The goal is a mean nearest-neighbour distance of 2.667 Å, with a tolerance of 0.030 Å. We go through 11 crystals that contain lithium one at a time and calculate the mean nearest-neighbour distance with LDA in GPAW.

For all candidates, the mean atomic mass is available beforehand, as listed below.

```
candidate      structure  mean atomic mass (u)
LiIn2AgSe4           I-4                  82.5
Cs2LiGaH6          P-3m1                  34.9
LiBr           rock salt                  43.4
LiMg2Ag3           P-3m1                  63.2
LiB            NiAs type                   8.9
Li2ClF            P4/mmm                  17.1
LiC                 Immm                   9.5
Li2AgSb          Heusler                  60.9
LiPtSi      half-Heusler                  76.7
LiAl2AgSe4           I-4                  60.6
LiAl2Pd          Heusler                  41.8
```

The search draws on earlier results for crystals that contain lithium, which show that a higher mean atomic mass mostly comes with a larger mean nearest-neighbour distance.

First, we calculate Li2ClF and obtain 2.263 Å.

Too low, so we turn to LiAl2Pd, whose mean atomic mass of 41.8 u is higher. It gives 2.597 Å.

From a straight line through the two latest points, the target lies at a mean atomic mass of about 47.0 u. Among the rest, LiBr with 43.4 u is closest. It returns 2.665 Å.

This crystal is the one the search looks for, so the search ends here.